Setting the mean nearest-neighbour distance of Bi8Te9 (R-3m) by biaxial strain in the (0001) plane

The goal is the biaxial strain in the (0001) plane at which Bi8Te9 (R-3m) has a mean nearest-neighbour distance of 3.1103 Å, to within 0.0009 Å. Each run uses PET-MAD-S 1.6+D3(BJ) in UPET. Calculations can be done for 0, +0.75, +1.5 and +2.25 % and for no other setting.

The first run, at 0 %, gives 3.0929 Å. The result is too low, and stretching a crystal usually moves its atoms apart. So +1.5 % is the next setting. It yields 3.1044 Å. A straight line through the last two results points to +2.27 %. The nearest setting we can use is +2.25 %. It gives 3.1102 Å. This meets the target, 3.1103 Å, within the tolerance. The search took three runs.